Among 10 lead-doped crystals, which one has a change in volume per atom of 2.66 %, within 0.10 %? We calculate the change in volume per atom one candidate at a time with LDA in CP2K. The earlier calculations give us the distance to the site's neighbours of every candidate, as the table shows:

```
candidate   crystal structure                      defect  mean distance to neighbours (Å)
AlGa4As5                  I-4  Pb-doped, cell of 40 atoms                             2.66
Ga2InBi2Sb               P3m1  Pb-doped, cell of 24 atoms                             2.93
AlGa2As2N               I-4m2  Pb-doped, cell of 30 atoms                             2.46
Mo3Sb7                  Im-3m  Pb-doped, cell of 40 atoms                             2.98
Ge2Sb2Te5               P-3m1  Pb-doped, cell of 36 atoms                             3.12
Al2GaInP4               P-42m  Pb-doped, cell of 32 atoms                             2.61
AlGaBiAs                  R3m  Pb-doped, cell of 28 atoms                             2.82
InBi              zinc blende  Pb-doped, cell of 32 atoms                             2.96
Al3BAs2P2                P3m1  Pb-doped, cell of 32 atoms                             2.55
In5AgSe8                P-42m  Pb-doped, cell of 28 atoms                             2.80
```

What guides the choice is a trend in earlier results for lead-doped crystals: where the distance to the site's neighbours is larger, the change in volume per atom is mostly smaller. We start with Pb-doped AlGaBiAs, and its change in volume per atom comes out as 2.38 %. The value is too low. The next choice is therefore Pb-doped In5AgSe8, which has a smaller distance to the site's neighbours of 2.80 Å, and its result is 0.34 %. The result for Pb-doped In5AgSe8 moved away from the target, against the rule of thumb, so the distance to the site's neighbours isn't the whole story. Still, the search goes on. We're below the target, so we pick Pb-doped AlGa2As2N, whose distance to the site's neighbours of 2.46 Å is smaller. That gives 2.60 %. With that result, close to 2.66 %, this crystal is the one the search was looking for.